Using r2SCAN+D3(BJ) in the unnamed code, I calculate the formation energy of 10 crystals that contain titanium one by one until one comes to -0.53 eV/atom, within 0.10 eV/atom.

Earlier calculations give the mean nearest-neighbour distance for each candidate, as listed here.

| candidate | mean nearest-neighbour distance (Å) |
|---|---|
| Ti2AlO5 (Cmcm) | 1.88 |
| Ti3SeS5 (R3) | 2.43 |
| Ti3InN2 (P6_3/mmc) | 2.22 |
| TiV (Cmmm) | 2.67 |
| LiTi2Ag (P4mm) | 2.73 |
| HfTi2Se6 (P-31m) | 2.57 |
| LaTi2AgO6 (P4/mmm) | 2.08 |
| LaTi2CuO6 (P4/mmm) | 2.07 |
| Ba2TiSiO6 (Fm-3m) | 2.05 |
| TiSn2Te2S4 (C2/m) | 2.58 |

To pick candidates, I rely on what earlier results show for crystals that contain titanium: those with a larger mean nearest-neighbour distance mostly have a higher formation energy.

Starting with LaTi2AgO6, I find -3.04 eV/atom. I need a higher value, so I go to a crystal with a larger mean nearest-neighbour distance. For TiV, with 2.67 Å, I get 0.14 eV/atom. The last two results, joined by a straight line, point to a mean nearest-neighbour distance of about 2.55 Å. I pick HfTi2Se6, the nearest remaining candidate with 2.57 Å, which gives -1.37 eV/atom. From a linear estimate through the last two results, I expect the target near a mean nearest-neighbour distance of 2.63 Å. The closest remaining candidate is TiSn2Te2S4, at 2.58 Å. It yields -0.65 eV/atom. At this point I have to report that the search found nothing. From the rule I followed and the results collected, the mean nearest-neighbour distance of the wanted crystal should lie between 2.58 Å and 2.67 Å. No candidate still on my list has a mean nearest-neighbour distance in that range. For comparison, the closest result was TiSn2Te2S4's, -0.65 eV/atom.